There are 11 films with (010) faces. We need one with an electron affinity of 4.6 eV within 0.1 eV. Each candidate is run separately with PBEsol in Quantum ESPRESSO 7.5. The candidates and their band gap, as found in earlier calculations, are as follows.

| candidate | crystal structure | film | band gap (eV) |
|---|---|---|---|
| ScGaN2(010) | Pmc2_1 | 11.8 Å | 1.707 |
| HfTiO4(010) | P2_12_12 | 7.6 Å | 2.656 |
| CsPbI3(010) | Pnma | 9.5 Å | 2.700 |
| GaInN2(010) | – | 12 Å, In at the surface | 0.517 |
| BaSnO2(010) | P2_1/c | 10.9 Å | 1.923 |
| ZrSiN2F2(010) | Fdd2 | 7.4 Å | 2.718 |
| Ga4InP5(010) | Cm | 7.8 Å | 1.161 |
| YTaO4(010) | P2_1/c | 4.9 Å | 4.333 |
| Sn2TeS(010) | Cm | 4.3 Å | 1.116 |
| GaIn2SbAs2(010) | Imm2 | 12.9 Å | 0.522 |
| Li5BrCl4(010) | Immm | 10.3 Å | 4.922 |

Earlier results on films with (010) faces are used here. In that group, the electron affinity is mostly smaller where the band gap is larger.

Run 1 is HfTiO4(010). The electron affinity comes out at 3.9 eV. The result is below target. We move to a smaller band gap and pick ScGaN2(010) (1.707 eV). Result: 2.2 eV. ScGaN2(010) went the wrong way. So the band gap is not all that counts. We go on. Being below the target, the result points to a smaller band gap. For GaInN2(010) (band gap 0.517 eV), the calculation gave 4.6 eV. The target was 4.6 eV. This crystal meets it, so the search stops.